## Searching single layers for a target ionisation energy

Using PBEsol in VASP, we calculate the ionisation energy of 12 single layers one by one until one reaches 5.146 eV, within 0.060 eV. The table below lists the band gap of each candidate, taken from earlier calculations.

```
candidate      band gap (eV)
Hf2PtSnS8              0.927
GaBi3Te6               0.351
NbSeSI2                1.349
CdNi2Br6               0.810
Zr2Hf2TeSe3S4          0.000
BiAsS3                 1.331
MgCdI3Cl               2.105
ZnHgCl4                2.593
Ge4Se3S                0.951
PdS2                   1.284
Zr4TeSeS6              0.253
SbPO4                  4.404
```

To choose among the candidates, we use what earlier results for single layers show: a larger band gap mostly comes with a higher ionisation energy.

The first calculation, for Ge4Se3S, gives an ionisation energy of 4.380 eV.

The result falls short, and the next choice is MgCdI3Cl, whose band gap of 2.105 eV is larger. It yields 6.160 eV.

The last two points, on a straight line, reach the target at a band gap near 1.448 eV. The nearest candidate still untried is NbSeSI2 (1.349 eV), which gives 5.159 eV.

With this result the search is complete, and this is the crystal that was looked for.